The search runs over 13 crystals of space group R3m. The target bulk modulus is 153 GPa, within 6 GPa. One candidate at a time gets a PET-OMat-S calculation in UPET. Earlier calculations already give the volume per atom for each candidate. The table shows them.

```
candidate   volume per atom (Å³)
Si3Ge2Sn5                   28.8
MgMnTe2                     33.3
Mg2ZnNiSn2                  20.6
GaMo2C                      13.4
K4CdAsP                     38.2
Ni2Cu4Pt                    12.2
LuFeNiO4                    12.3
ZnIn3Pt2                    21.6
NiAgAsBr                    20.2
Zn2TeS                      24.8
Co2Pt2SnSb                  19.0
HfWSiC                      14.3
NaCrSeS                     19.6
```

Earlier results give us a hint for crystals of space group R3m. Those with a larger volume per atom mostly have a lower bulk modulus. We let this guide the choice.

We calculate MgMnTe2 first and get 37 GPa. That is too low. So we want a crystal whose volume per atom is smaller. We take Co2Pt2SnSb, with a volume per atom of 19.0 Å³. It gives 118 GPa. Draw a straight line through the last two results. It puts the target at a volume per atom of about 12.8 Å³. Of the crystals left, LuFeNiO4 comes nearest, at 12.3 Å³. It gives 151 GPa. This meets 153 GPa within the tolerance. So the search has found its crystal.